The aim is to find, among 15 films with (100) faces, a crystal with an electron affinity of 1.320 eV, allowing 0.100 eV. Calculations with r2SCAN+D3(BJ) in the unnamed plane-wave code are done for one candidate after another. Earlier calculations give the band gap of each candidate, as listed in the following table.

```
candidate	crystal structure	film	band gap (eV)
Ag2SnSeS2(100)	Cmc2_1	12.2 Å	1.208
SrCaO4(100)	I422	12.1 Å	2.929
MgZnHgTe3(100)	Imm2	11.2 Å	1.566
Zn4CdTe4Se(100)	Imm2	6.4 Å	2.009
Sc4Se2SO3(100)	C2	4.4 Å	2.148
SiC(100)	C2/m	14.9 Å	0.734
SnO2(100)	rutile	9.7 Å	2.237
AlGa4P5(100)	Imm2	5.8 Å	0.703
MgZn2Te3(100)	Imm2	10.9 Å	2.393
KLaHf2O6(100)	I-42m	5.7 Å	4.180
ZrHfO4(100)	Pmmn	5.4 Å	3.050
Zn2GeSnAs4(100)	I-4	5.7 Å	0.221
Ga2O3(100)	Pbcn	11.0 Å	2.977
GaAlN2(100)	P-4m2	4.7 Å	1.770
ZnP2(100)	Pna2_1	18.4 Å	1.621
```

For films with (100) faces, earlier results indicate that the electron affinity is mostly smaller where the band gap is larger. This relation helps in choosing which candidate to try.

The first candidate is MgZnHgTe3(100), and its electron affinity comes out as 3.845 eV.

Since the value is too high, we move to a crystal with a larger band gap, namely ZrHfO4(100) at 3.050 eV. Its result is 1.880 eV.

This is too high, so a crystal with a larger band gap is chosen next: KLaHf2O6(100), with a band gap of 4.180 eV. It gives 1.322 eV.

At 1.322 eV, KLaHf2O6(100) satisfies the target, so the search stops here.